This section determines, by r2SCAN calculations in VASP 6.6.1, the biaxial strain in the (001) plane for which the strain normal to the plane of Sr3Ru2O7 (I4/mmm) is -1.255 %, within 0.100 %. Results may be obtained at -2.4, -1.2, +1.2 and +2.4 %, but not at intermediate or other settings.

The first run, at -2.4 %, gives 1.691 %. At this stage the result was too high. It is known that a crystal that is stretched in a plane usually gets thinner across it. Accordingly, the search moved to -1.2 %, where the calculated value was 0.735 %. The straight line through the two most recent points crosses the target at about +1.3 %. A run at +1.2 %, the nearest available setting, gives -0.654 %. A linear estimate from the last two runs places the target near +2.2 %. The closest available setting is +2.4 %, which gives -1.249 %. As this is within the tolerance of the target value, no further runs were made. The search required four runs.

All calculations described above are summarized below in chronological order.

```
strain (%),normal strain (%)
-2.4,1.691
-1.2,0.735
1.2,-0.654
2.4,-1.249
```